Dependence of the minimum direct gap of LiCuCl2 (R-3m) on pressure

Calculations with r2SCAN in the unnamed plane-wave code are used to find the pressure at which LiCuCl2 (R-3m) has a minimum direct gap of 3.01 eV, within 0.03 eV. No settings other than 0, 3, 6, 9 and 12 GPa can be used for runs.

At 0 GPa, a value of 2.69 eV is obtained in the first run. 6 GPa was chosen next and gave 3.19 eV. It was selected because the first run, made at an extreme setting, gave a value that was too low, which leaves only the settings on one side. From a straight line through the two most recent results, the target is expected near 3.8 GPa. At 3 GPa, the closest available setting, 3.02 eV is obtained. With this, 3.01 eV is reached within the tolerance, and no further setting is tried.